The task is to find, among 9 crystals of space group Pnma that contain chlorine, one whose band gap is 3.539 eV within 0.200 eV. The band gap comes from PBE calculations in GPAW, run for one candidate at a time.

For each candidate the mean atomic mass is already available, as listed here.

\begin{tabular}{lr}
\hline
candidate & mean atomic mass (u) \\
\hline
KClO4 & 23 \\
KClO3 & 25 \\
CsPbCl3 & 89 \\
KCdCl3 & 52 \\
BiSeCl & 108 \\
Cs3ClO & 90 \\
CdSbS2Cl & 67 \\
BaCl2 & 69 \\
HgSbS2Cl & 84 \\
\hline
\end{tabular}

In earlier results for crystals of space group Pnma that contain chlorine, the mean atomic mass and the band gap mostly move in opposite directions. A higher mean atomic mass therefore points to a smaller band gap, and that guides the choice.

For KClO3, the first candidate, the result is 5.482 eV. To bring the value down, the next candidate has a higher mean atomic mass: KCdCl3 (52 u). The result is 3.563 eV. That matches the target within the tolerance, so the search stops with this crystal.